### Search for a given maximum atomic spin moment in crystals that contain manganese

Which of 12 crystals that contain manganese reaches a maximum atomic spin moment of 3.98 μB, within 0.07 μB? PBE calculations in VASP test one candidate at a time. Earlier calculations give the density of states near the Fermi level of each candidate:

```
candidate            DOS within 0.2 eV of the Fermi level (states/eV per atom)
MnCo2Si (Heusler)                                                        0.307
MnNi2Au (Pmm2)                                                           0.930
MnAu4 (I4/m)                                                             0.326
Mn4SiGe3 (R3)                                                            0.586
MnFeNi2 (P4mm)                                                           1.376
MnFe2Ni (P3m1)                                                           1.301
Mn2CdHg (Heusler)                                                        0.575
MnNiP (P-62m)                                                            0.644
V3Mn3Ga2N2 (P-4m2)                                                       0.861
MnMoGe2 (P2_1)                                                           0.579
MnRh2Ge (Heusler)                                                        0.502
ScMn5Sn2C2 (I4/mmm)                                                      0.969
```

Earlier results for crystals that contain manganese show that a higher density of states near the Fermi level mostly goes with a smaller maximum atomic spin moment, which guides the choice.

The first candidate, ScMn5Sn2C2, gives 3.05 μB.

To go up, the next choice is MnRh2Ge, whose density of states near the Fermi level of 0.502 states/eV per atom is lower. It gives 3.70 μB.

Since the result falls short of the target, the next candidate is chosen with a lower density of states near the Fermi level. This is MnAu4, with a density of states near the Fermi level of 0.326 states/eV per atom, and its calculation yields 3.98 μB.

The result meets the target of 3.98 μB, which ends the search with this crystal.